### On the strain along [001] under uniaxial stress required for a given band gap of SiGeO4 (C2)

This problem asks for the strain along [001] under uniaxial stress that brings the band gap of SiGeO4 (C2) to 5.08 eV, within 0.01 eV. Each run is an r2SCAN calculation in VASP. Runs are possible at 0, +1.5, +3 and +4.5 %, and at no intermediate or other setting.

At +1.5 %, the first calculation yields 5.04 eV.

As the value falls short of the target and one point gives no direction, a second calculation is carried out at +4.5 %. It yields 5.17 eV.

A straight line through the last two runs reaches the target at about +2.4 %. The nearest available setting is +3 %, which gives 5.08 eV.

This lies within the tolerance of the target value, and no further runs are needed.